The maximum zone-centre phonon frequency without LO shift of BaGaGeH (P3m1) depends on the biaxial strain in the (11-20) plane. Using PBE+D3 in CP2K, we search for the setting that brings it to 1053.9 cm⁻¹, within 6.0 cm⁻¹. Calculations can be carried out only at the following settings: 0, +1.5, +3 and +4.5 %.

Starting at 0 %, the value comes out as 1104.3 cm⁻¹.

An initial value above the target, obtained at the limit of the range, left settings on only one side to try. Next was +1.5 %: 1079.2 cm⁻¹.

From the last two runs, a linear estimate gives about +3.0 %. The next run is made at +3 %, the setting closest to it, with the result 1050.7 cm⁻¹.

The result falls within the tolerance, and the search stops after three runs.